## Finding a crystal with a chosen minimum optical phonon frequency among crystals of space group I-4m2

Which of 9 crystals of space group I-4m2 has a minimum optical phonon frequency of 48.57 cm⁻¹, within 2.00 cm⁻¹? The minimum optical phonon frequency is calculated with r2SCAN in the unnamed plane-wave code, one candidate at a time. The following table gives the known mean atomic mass of each candidate.

```
candidate	mean atomic mass (u)
Ga3In2N5	51
Al2CuAsS2	43
TiAl2Ir	74
Al2CuAsTe2	75
MgHg4S5	99
LuNbSiGeO8	41
Si2Ge3Sn	65
Al2In3As5	77
Al2CuAsSe2	58
```

Earlier calculations on crystals of space group I-4m2 show that the minimum optical phonon frequency mostly decreases as the mean atomic mass increases. This rule, which we apply only to crystals of space group I-4m2, guides the choice.

The first candidate is Al2CuAsSe2, and its minimum optical phonon frequency comes out as 66.27 cm⁻¹. Since the value is too high, we look for a higher mean atomic mass. Si2Ge3Sn, at 65 u, gives 69.71 cm⁻¹. Here the guide fails, since Si2Ge3Sn moved away from the target. The mean atomic mass is only part of the story, so we keep searching. We are above the target, so we move to Al2In3As5, with a higher mean atomic mass of 77 u. Its result is 47.65 cm⁻¹. This is within the tolerance: Al2In3As5 gives 47.65 cm⁻¹, and we stop after three runs.